**On the pressure at which ZnO (zinc blende) attains a set minimum direct gap**

Sought: the pressure at which the minimum direct gap of ZnO (zinc blende) reaches 3.23 eV, within 0.01 eV. This is answered by calculations with PBE0@PBE in GPAW. The geometries used here come from an earlier relaxation with PBEsol. Runs are restricted to the settings 0, 1.5, 3 and 6 GPa.

First, 0 GPa is tried, giving 3.17 eV.

An extreme setting was used first and produced a result below the target. Only one side of the range is left to search. 3 GPa gave 3.23 eV. The target of 3.23 eV is met within the tolerance. The search is complete after two runs.